The minimum direct gap of GaN (wurtzite) as a function of the biaxial strain in the (0001) plane

We seek the biaxial strain in the (0001) plane at which GaN (wurtzite) attains a minimum direct gap of 2.980 eV, within 0.030 eV, using G0W0@PBE calculations in VASP 6.6.1. All structures had been relaxed beforehand at the PBEsol level. Calculations are, however, available only at 0, +1, +2 and +3 %, so the answer must be drawn from these settings alone.

A first calculation at +2 % produces 2.799 eV. As the value is below the target and the direction is not yet known, a second point is taken at +3 %, giving 2.625 eV. On a linear estimate, the target should be met at approximately +1.0 %. The closest setting on offer is +1 %, and there the result is 2.973 eV. This agrees with the target of 2.980 eV to within the tolerance, and the search ends after three runs.